### Searching crystals that contain aluminium for a given effective hole mass

Among 16 crystals that contain aluminium, one is sought whose effective hole mass is 0.439 mₑ, within 0.090 mₑ. Each candidate is calculated in turn, using PBE in GPAW 26.7.0. All structures had first been relaxed with PBEsol. The table below lists the minimum direct gap of each candidate. These values come from earlier calculations.

| candidate | minimum direct gap (eV) |
|---|---|
| AlGaTlP3 (Imm2) | 0.9 |
| AlGaInAs3 (Imm2) | 0.6 |
| LuYAl2O6 (R32) | 5.4 |
| AlP (wurtzite) | 2.4 |
| Al3GaIn2P6 (Cm) | 1.6 |
| Al5As2P3 (Imm2) | 1.3 |
| Al5InSb6 (Pmm2) | 1.1 |
| AlIn3O6 (Cm) | 1.3 |
| Al4GeO8 (C2/m) | 4.0 |
| AlGa2As2P (I-4m2) | 1.4 |
| Al2In3SbP4 (Cm) | 0.8 |
| Al2GaAs3 (Cc) | 1.5 |
| Al2AsP (R3m) | 2.2 |
| AlGaInAs3 (Cm) | 0.6 |
| Sc3AlO6 (Cm) | 3.8 |
| AlB2Sb2As (P3m1) | 1.4 |

For crystals that contain aluminium, a larger minimum direct gap mostly goes with a larger effective hole mass. The search uses this as a guide. The first candidate is AlGaTlP3. Its effective hole mass comes out as 0.183 mₑ. This is too low. So the next candidate should have a larger minimum direct gap. It is Al5InSb6, with a minimum direct gap of 1.1 eV. It gives 0.175 mₑ. The result for Al5InSb6 moved away from the target. This goes against the rule of thumb. So the minimum direct gap is not all that counts. The search goes on. Since the result is below the target, I picked AlGa2As2P, with a larger minimum direct gap of 1.4 eV, and got 0.181 mₑ. This lies below the target. A crystal with a larger minimum direct gap is tried next: Al3GaIn2P6, at 1.6 eV. The result is 0.264 mₑ. This falls short of the target. The next crystal, AlP, has a larger minimum direct gap of 2.4 eV. Its result is 0.450 mₑ. The value is close enough to 0.439 mₑ. This crystal is therefore the answer.